Which of these 10 crystals that contain antimony has an effective electron mass of 0.48 mₑ, within 0.02 mₑ? We calculate the effective electron mass one candidate at a time, using PBE+D3(BJ) in GPAW. Minimum direct gap for each candidate, known from earlier calculations:

```
candidate  structure  minimum direct gap (eV)
ZrSb2H2O6      P-3m1                     3.25
Al2SbBr           Cm                     0.54
YBi2SbS6          Cm                     1.14
KNbSb2O6        P4mm                     1.25
Al4SbAsP2       Pmm2                     0.71
BiSbBr6           C2                     2.28
SbAsF6            Pm                     5.06
SbI3             R-3                     2.01
Cu2BiSbO4     P2_1/m                     0.57
CuBiSbCl        P3m1                     0.73
```

Earlier results for crystals that contain antimony show that a larger minimum direct gap mostly goes with a larger effective electron mass. This guides the choice. BiSbBr6 is calculated first and gives 0.61 mₑ. Too high. Next is a crystal with a smaller minimum direct gap: SbI3, at 2.01 eV. It gives 0.49 mₑ. This crystal fits the target 0.48 mₑ. The search ends here, after two runs.